Target: a minimum direct gap of 2.61 eV for C (P6_3/mmc), within 0.02 eV. Parameter: thickness of a hydrogen-capped film with (0001) faces. Method: PBEsol in VASP 6.6.1. Settings other than 6.2, 10.4, 14.6 and 18.7 Å cannot be run.

The first run, at 18.7 Å, gives 2.29 eV. Starting from an end setting gave a result that is too low. The search therefore proceeds in the one direction left open, to 14.6 Å, where the result is 2.36 eV. Direction correct, step insufficient. The next run at 10.4 Å gives 2.47 eV. The last step went in the right direction but not far enough, so the next run is at 6.2 Å. It gives 2.62 eV. This is within the tolerance, and the search ends.